### A target band gap among crystals of three elements

Which of 12 crystals of three elements has a band gap of 4.069 eV, within 0.200 eV? To find out, I calculated the band gap with r2SCAN+SOC in the unnamed code for one candidate after another. I took the crystal structures as relaxed with r2SCAN+D3(BJ) and did not relax them again.

For all candidates the mean atomic mass was known beforehand, as listed here.

```json
[
  {"candidate": "ZrSeS", "structure": "P2/m", "mean atomic mass (u)": 67},
  {"candidate": "GeSeS", "structure": "P2/m", "mean atomic mass (u)": 61},
  {"candidate": "ScSbTe3", "structure": "P3m1", "mean atomic mass (u)": 110},
  {"candidate": "SiSeS", "structure": "P2/m", "mean atomic mass (u)": 46},
  {"candidate": "TaMo3Se8", "structure": "Cm", "mean atomic mass (u)": 92},
  {"candidate": "Zn2In2S5", "structure": "R3m", "mean atomic mass (u)": 58},
  {"candidate": "Ti3Te5Se", "structure": "R3", "mean atomic mass (u)": 96},
  {"candidate": "MgH6C2", "structure": "P2_1/c", "mean atomic mass (u)": 6},
  {"candidate": "Zr3TiTe8", "structure": "R-3m", "mean atomic mass (u)": 112},
  {"candidate": "CdH6C2", "structure": "P2_1/c", "mean atomic mass (u)": 16},
  {"candidate": "ScInTe3", "structure": "P3m1", "mean atomic mass (u)": 109},
  {"candidate": "Pt3Te5Se", "structure": "R3", "mean atomic mass (u)": 145}
]
```

For crystals of three elements, the earlier data suggest a pattern: the mean atomic mass and the band gap mostly move in opposite directions. So when I needed a smaller band gap, I looked at candidates with a higher mean atomic mass. First I calculated Zr3TiTe8 and got 0.000 eV. The value lies below the target, so I went on to CdH6C2, whose mean atomic mass is lower (16 u). It gave 4.125 eV. This crystal is the one I was looking for, so the search ends here.